**On the strain along [0001] under uniaxial stress required for a given mean nearest-neighbour distance of Hf2Ti2CN3 (R-3m)**

The aim is to find the strain along [0001] under uniaxial stress at which the mean nearest-neighbour distance of Hf2Ti2CN3 (R-3m) equals 2.208 Å, within a tolerance of 0.001 Å. The calculations use SevenNet-l3i5 in SevenNet 0.13.0. The set of settings at which calculations were possible is limited to 0, +1.5, +3 and +4.5 %.

The first calculation, at 0 %, gives 2.201 Å.
Given that the present result is too low, and given that stretching a crystal usually moves its atoms apart, the appropriate next setting is +3 %. It gives 2.209 Å.
The target is thus reached within the tolerance, and the search ends here.
An interpolation between the runs places the exact value of 2.208 Å at approximately +2.63 %.